The aim is to find the pressure at which the lattice parameter a of WO3 (Pbcn) reaches 7.469 Å, within 0.020 Å. This is determined by a series of MACE-MPA-0 calculations in MACE. Calculations are available only at the following settings: 0, 4, 8 and 12 GPa.

Starting at 8 GPa, one obtains 7.319 Å. The result up to this point is too low. Given that pressure usually shortens the lattice parameters, the setting 0 GPa is examined next. It gives 7.685 Å. A straight line through the last two results reaches the target at about 4.7 GPa. The nearest available setting, 4 GPa, gives 7.468 Å. This value satisfies the tolerance, and the search therefore ends.